**A target maximum atomic spin moment among films that contain iron**

Among 14 films that contain iron, find one with a maximum atomic spin moment of 3.82 μB to within 0.03 μB. Each candidate needs its own revPBE calculation in SIESTA. The calculations used structures already relaxed with a different method, PBEsol. From earlier calculations we have the density of states near the Fermi level of all candidates. The table lists them.

```
candidate          crystal structure                     film  DOS within 0.2 eV of the Fermi level (states/eV per atom)
Mn6Fe9Pt5(111)                     –  11 Å, Mn at the surface                                                      1.076
Fe2Ni3Pd3(111)                     –   8 Å, Pd at the surface                                                      0.717
NbFeO4(100)                     Cmmm                   13.0 Å                                                      0.367
FePd3(111)                Cu3Au type                    8.8 Å                                                      0.775
FeCoO2(110)                   P4/mmm                    4.2 Å                                                      0.513
Mg3Fe3Br2F10(100)                  –  10 Å, Br at the surface                                                      0.558
Fe3Ni(111)                Cu3Au type                    4.1 Å                                                      1.026
FeCoNi(100)                     I4mm                    3.7 Å                                                      1.135
SrFe2O3(100)                    Cmmm                    3.8 Å                                                      0.525
Fe4Ni(100)                      C2/m                    5.7 Å                                                      0.990
FeCo4(110)                    I4/mmm                    5.2 Å                                                      1.171
Fe2CoPd(110)                  P4/mmm                    3.8 Å                                                      0.866
Fe2Co3Ni3(111)                     –   8 Å, Co at the surface                                                      0.933
Fe2Ni3Pt3(111)                     –   8 Å, Pt at the surface                                                      0.716
```

Earlier results for films that contain iron show a pattern. Those with a higher density of states near the Fermi level mostly have a smaller maximum atomic spin moment. This guides our choice.

1. Fe4Ni(100) comes first. Its maximum atomic spin moment is 2.97 μB.
2. The value falls short. We choose NbFeO4(100) next, since its density of states near the Fermi level, 0.367 states/eV per atom, is lower. It gives 3.82 μB.

This is the crystal we were looking for.